**Picking one of the films that contain iron by its net spin moment per atom**

To find which of 11 films that contain iron had a net spin moment per atom of 2.03 μB (tolerance 0.06 μB), I calculated the net spin moment per atom candidate by candidate using the unnamed plane-wave code with PBEsol. I started from the density of states near the Fermi level values that earlier calculations had produced for the candidates:

| candidate | crystal structure | film | DOS within 0.2 eV of the Fermi level (states/eV per atom) |
|---|---|---|---|
| FeCo6(11-20) | R-3m | 6.1 Å | 1.153 |
| Mn2Fe2Co(100) | C2/m | 11.5 Å | 1.243 |
| FeCo2(11-20) | P-6m2 | 6.1 Å | 0.971 |
| V2AlFe3(101) | P4/mmm | 10.8 Å | 0.737 |
| FeSn(10-10) | P6/mmm | 12.0 Å | 0.783 |
| FePd(10-10) | R-3m | 6.2 Å | 0.904 |
| Fe3NiPdPt(010) | Amm2 | 5.5 Å | 0.921 |
| Fe2B(100) | I4/mcm | 7.5 Å | 0.873 |
| Fe6NiPt(111) | – | 8 Å, Ni at the surface | 1.260 |
| MnFe5(100) | C2/m | 13.6 Å | 1.138 |
| FeCoB2(100) | I-4m2 | 4.4 Å | 0.697 |

For films that contain iron, a higher density of states near the Fermi level had mostly gone with a larger net spin moment per atom in earlier results. I chose candidates with that in mind.

The search began with MnFe5(100), for which I got 1.95 μB. The result was below the target, so the next candidate needed a higher density of states near the Fermi level. I chose FeCo6(11-20) (1.153 states/eV per atom), which gave 1.85 μB. The step to FeCo6(11-20) led away from the target, against expectation, so the density of states near the Fermi level did not tell the whole story. The search continued. Since the value was too low, I went for Mn2Fe2Co(100), with a higher density of states near the Fermi level of 1.243 states/eV per atom. It came out at 2.00 μB. That matched the target of 2.03 μB within the tolerance, which made this crystal the answer.